Which of 11 crystals that contain hafnium has a formation energy of −0.82 eV/atom, within 0.10 eV/atom? The formation energy is calculated for one candidate at a time with LDA in SIESTA. For each candidate, the mean nearest-neighbour distance has already been calculated. These values are as follows.

```
candidate           mean nearest-neighbour distance (Å)
ZrHfTi4N6 (C2)                                     2.11
ZrHfS4 (C2/m)                                      2.52
HfSe (NiAs type)                                   2.69
Sr2ZrHfO6 (I4/m)                                   2.15
HfSi2GeO8 (P3m1)                                   1.65
HfSiO4 (I4_1md)                                    1.80
HfTiNbWO8 (Pm)                                     1.97
HfVAl2Sb2 (F222)                                   2.74
HfS (WC type)                                      2.56
HfCl (R-3m)                                        2.57
Sr2ZrHfO6 (P4/mbm)                                 2.16
```

The selection is guided by a trend seen in earlier results for crystals that contain hafnium: those with a larger mean nearest-neighbour distance tend to have a higher formation energy. The first candidate is HfVAl2Sb2, with a formation energy of −0.16 eV/atom. Since the value exceeds the target, the next candidate has a smaller mean nearest-neighbour distance. This is HfS (2.56 Å), which yields −1.88 eV/atom. A linear estimate places the target at a mean nearest-neighbour distance of about 2.67 Å. The closest remaining choice, HfSe with 2.69 Å, returns −1.21 eV/atom. For the target of −0.82 eV/atom, the mean nearest-neighbour distance should lie between 2.69 Å and 2.74 Å, according to the results obtained and the rule applied throughout the search. No untried candidate falls within that window, and the search therefore ends here without a result. The closest value, −1.21 eV/atom, was found for HfSe.